We ask at which share of Cl replaced by Br the density of MgZnCl4 (C2/m) reaches 3.572 g/cm³, within 0.070 g/cm³. PBE+D3(BJ) calculations in VASP answer this. Calculations are available only at 0, 37.5, 75 and 100 %.

Run one uses 0 % and gives 2.961 g/cm³. The search began at an end of the available settings. That result falls short of the target. The next candidate is 75 %, on the only side left. It yields 4.055 g/cm³. Drawing a straight line through the last two results points to about 42 %. At the nearest setting, 37.5 %, the result is 3.535 g/cm³. The tolerance is met, and the search ends here.